**Control of volume per atom in KSbF6 (Fm-3m) by strain along [001] under uniaxial stress**

Using PBEsol in SIESTA, runs at several settings of the strain along [001] under uniaxial stress are made until the volume per atom of KSbF6 (Fm-3m) lies within 0.01 Å³ of 22.89 Å³. Calculations are available only at 0, +0.5, +1 and +1.5 %.

We start at 0 %, which gives 22.60 Å³. Given that stretching a crystal usually gives it more volume and that the present value is too low, the next run uses +0.5 %. Its result is 22.71 Å³.

Drawing a straight line through the last two results gives about +1.32 % for the target. We use +1.5 %, the nearest available setting, and obtain 22.89 Å³. The result lies within the tolerance, so the search stops here.